Question: which share of Cl replaced by Br brings the mean nearest-neighbour distance of KCl (rock salt) to 3.12 Å, within 0.01 Å? Method: PBEsol in VASP 6.6.1. Calculations can be run at 0, 25, 50, 75 and 100 % and at no other settings.

The first run, at 75 %, gives 3.24 Å. Too high. A single run cannot show the direction, so 50 % is tried next. It gives 3.21 Å. The last change moved the value the right way. Going further, to 25 %, gives 3.17 Å. The direction was right, the distance too short. A run at 0 % gives 3.12 Å. This lies close enough to the target of 3.12 Å. The search stops after four runs.